At which biaxial strain in the (100) plane does the volume per atom of InBSb2 (P-4m2) reach 25.95 Å³, within 0.02 Å³? We answer this with PBEsol calculations in VASP. Only the settings 0, +1, +2 and +3 % are available for runs.

The first run, at 0 %, gives 25.41 Å³. It is known that stretching a crystal usually gives it more volume. The value so far is too low, so the next run uses +1 %, with a result of 25.65 Å³.

The linear estimate from the last two runs is about +2.3 %. We use the closest setting, +2 %, and get 25.88 Å³. The step helped but was too small. At +3 % the result is 25.94 Å³. The value is close enough to the target, so the search ends after four runs.